For NbB2 (P6/mmm), the pressure is sought at which the mean nearest-neighbour distance equals 1.9992 Å within a tolerance of 0.0008 Å. The calculations are done with PBE in GPAW. Runs are possible at 0, 2, 4 and 6 GPa, and at no intermediate or other setting.

The initial calculation at 0 GPa yields 2.0094 Å.

The current value is too high. It is known that pressure usually brings the atoms closer together, so the search continues with 4 GPa, which yields 2.0008 Å.

The result moved toward the target without reaching it, so 6 GPa, further on, is tried next. The result is 1.9967 Å.

The target of 1.9992 Å lies between the results for 4 GPa and 6 GPa, which are neighbouring settings, but neither result is within the tolerance. The closer of the two is 4 GPa, with 2.0008 Å. A straight line between the two results reaches the target at about 4.8 GPa.